Which of 12 crystals of four elements has an effective hole mass of 0.30 mₑ, within 0.06 mₑ, is determined by calculating the effective hole mass for one candidate at a time with WC in SIESTA. The crystal structures had been relaxed beforehand with r2SCAN. For each candidate, the minimum direct gap has been obtained in earlier calculations. The values are as follows.

```
candidate    structure  minimum direct gap (eV)
Lu4Cu4Se7S        Imm2                    1.430
CaZr2PbO6        I-42m                    3.252
Si4GeSnN8           Pm                    2.994
K2SrC2O6          R-3m                    4.012
LaLuY2O6            Pm                    3.911
Al3Ga3AsP5        P3m1                    1.416
AlGaInAs3         Imm2                    0.498
Al2Ga3InAs6         Cm                    0.519
Y3Sc2InN6         P3m1                    1.056
Li8GeSnO8         Amm2                    3.282
ZnIn4P4S           R3m                    0.575
HfSi4GeN8           Pm                    2.877
```

A trend is known from earlier results for crystals of four elements: a larger minimum direct gap mostly goes with a larger effective hole mass. It is applied here to guide the choice.

The search starts with LaLuY2O6, which gives 1.03 mₑ. With the result too high, HfSi4GeN8 is calculated next, as its minimum direct gap of 2.877 eV is smaller. The value obtained is 1.19 mₑ. For HfSi4GeN8, the result departs from the target, against the expected tendency. This shows that more than the minimum direct gap is involved. The search proceeds. A smaller minimum direct gap is sought because the last value is too high. The candidate Al3Ga3AsP5 (1.416 eV) is taken and gives 0.33 mₑ. This crystal is therefore the one sought, and the search ends after three runs.